**The density of SiC (P6_3mc) as a function of strain along [11-20] under uniaxial stress**

Our task is to find the strain along [11-20] under uniaxial stress that brings the density of SiC (P6_3mc) to 3.25 g/cm³, within 0.01 g/cm³. Each trial is a calculation with PBEsol, run in GPAW. The available settings are limited to -2, -1, 0, +1 and +2 %. Other settings cannot be computed.

The search begins at 0 %, and this run gives 3.20 g/cm³.

Here the result is too low. Since stretching a crystal usually lowers its density, we can tell where to look rather than guess. The next run uses -2 %, and it yields 3.25 g/cm³.

That is close enough to 3.25 g/cm³, and we can stop here.